Which of the 12 crystals that contain yttrium has a formation energy of -1.132 eV/atom, within 0.100 eV/atom? We calculate the formation energy of one candidate after another with SevenNet-l3i5 in SevenNet. The following table gives the mean nearest-neighbour distance of every candidate, as found in earlier calculations.

```
candidate  structure  mean nearest-neighbour distance (Å)
LuYMgGe2        Cmmm                                 2.75
Y4As2S3        P-6m2                                 2.76
Y2TaNbO8          P2                                 1.99
YGa2InO6          Cm                                 1.97
YTaO4         Cmc2_1                                 2.02
YScAl2N4        P2/m                                 2.15
Y2ZrPbO6       I-42m                                 2.22
YAg2P2        I4/mmm                                 2.56
Y3ScO6            R3                                 2.18
YAlSe3          R-3c                                 2.61
YScBi2O6        P3m1                                 2.28
YAgSb2        P4/nmm                                 3.02
```

Since earlier results for crystals that contain yttrium show that a larger mean nearest-neighbour distance mostly comes with a higher formation energy, we choose the next candidate with this in mind. Y2TaNbO8 is calculated first, and its formation energy is -3.169 eV/atom. The value is too low. A larger mean nearest-neighbour distance should help, so we take YAlSe3, whose mean nearest-neighbour distance is 2.61 Å, and obtain -1.156 eV/atom. This crystal satisfies the target of -1.132 eV/atom, which ends the search.